Selection by transverse speed of sound among crystals of space group Cm

The task is to find which of 11 crystals of space group Cm has a transverse speed of sound of 1.537 km/s, within 0.050 km/s. The transverse speed of sound is calculated for one candidate at a time with Stillinger-Weber in LAMMPS.

The candidates and their mean nearest-neighbour distance, as obtained in earlier calculations, are as follows.

```
candidate      mean nearest-neighbour distance (Å)
ZnCd4HgTe3Se3                                 2.64
Zn6Cd2SeS7                                    2.37
Zn2Cd9HgS12                                   2.46
ZnCd4Se5                                      2.56
ZnCd5Te3Se3                                   2.63
Hg5Te4Se                                      2.73
ZnCd6S7                                       2.47
Cd4TeSe2S                                     2.60
Hg5SeS4                                       2.54
ZnHg2SeS2                                     2.44
Zn3Te2S                                       2.47
```

Among crystals of space group Cm, a larger mean nearest-neighbour distance has in earlier results mostly gone with a lower transverse speed of sound, and the selection is made accordingly. Starting with Zn3Te2S, the result was 2.471 km/s. The result exceeds the target. The next candidate is therefore Hg5Te4Se, whose mean nearest-neighbour distance is larger at 2.73 Å. Its result was 1.362 km/s. The result falls short of the target. The next candidate is therefore ZnCd5Te3Se3, whose mean nearest-neighbour distance is smaller at 2.63 Å. Its result was 2.088 km/s. The value lies above the target. The next calculation was for ZnCd4HgTe3Se3, which has a larger mean nearest-neighbour distance (2.64 Å), and the result was 1.949 km/s. The search ends here without a match. On the results so far and the rule that guided the search, the wanted crystal should have a mean nearest-neighbour distance between 2.64 Å and 2.73 Å, yet none of the untried candidates falls in that range. The closest result was that of Hg5Te4Se, at 1.362 km/s.